Searching crystals of the NiAs type for a specified transverse speed of sound

Which of 11 crystals of the NiAs type has a transverse speed of sound of 3.9 km/s, within 0.1 km/s, is determined by calculating the transverse speed of sound of one candidate at a time with HSE06 in the unnamed code. For each candidate, the volume per atom from earlier calculations is given in the following table.

| candidate | volume per atom (Å³) |
|---|---|
| MoC | 10.2 |
| SrO | 16.9 |
| BaO | 20.4 |
| PtPb | 22.0 |
| RhPb | 20.3 |
| AuPb | 25.4 |
| MoAs | 15.8 |
| MoP | 14.1 |
| AuSi | 17.9 |
| PdPb | 21.9 |
| AuSn | 23.0 |

Earlier results for crystals of the NiAs type show that those with a larger volume per atom mostly have a lower transverse speed of sound. This guides the choice of candidates.

For the first candidate, AuPb, the transverse speed of sound comes out as 1.1 km/s. Since the value falls short of the target, the search moves to a smaller volume per atom and takes SrO (16.9 Å³). Its result is 3.1 km/s. Joining the two latest results by a straight line gives a volume per atom of roughly 13.5 Å³ for the target. Among those left, MoP, with 14.1 Å³, lies nearest. Its result is 4.8 km/s. From the last two results, a linear estimate locates the target at a volume per atom of about 15.6 Å³. MoAs, at 15.8 Å³, is the closest candidate left and gives 3.9 km/s. This meets the target within the tolerance, and the crystal sought is thus identified.